# Setting the in-plane stress of Ti3NbO8 (P2/m) through the biaxial strain in the (010) plane

At what biaxial strain in the (010) plane does the in-plane stress of Ti3NbO8 (P2/m) come to −3.64 GPa, within 0.40 GPa? The runs below, done with PBEsol in CP2K, answer this. I should say that runs are possible at -1, -0.5, +0.5 and +1 % and at nothing in between.

The first setting tried was +1 %, and it gave 3.61 GPa. Up to now the value is too high. It is known that more stretching needs more tensile stress. Following that, the search moves on to −0.5 %, where the result is −1.85 GPa. The linear estimate from the two latest runs is about −0.99 %. At −1 %, the nearest setting available, the result was −3.75 GPa. That meets the target within the tolerance, so there was no need to go further. In all, the search used three runs.